Here I looked for the biaxial strain in the (001) plane that gives GaAlP2 (Cm) a density of 3.186 g/cm³, allowing a deviation of 0.005 g/cm³. All runs used PBEsol in ABINIT 10.8.3. Since the calculations can only be done at -0.8, 0, +0.8 and +1.6 %, the question really comes down to which of these settings gets closest.

Starting at 0 %, the value is 3.245 g/cm³.

The current result is too high, and stretching a crystal usually lowers its density. Putting those two together, the next setting to try was +1.6 %. It gave 3.183 g/cm³.

That is close enough to 3.186 g/cm³, so no further runs were needed.

By interpolation between the runs, the setting for exactly 3.186 g/cm³ is about +1.523 %.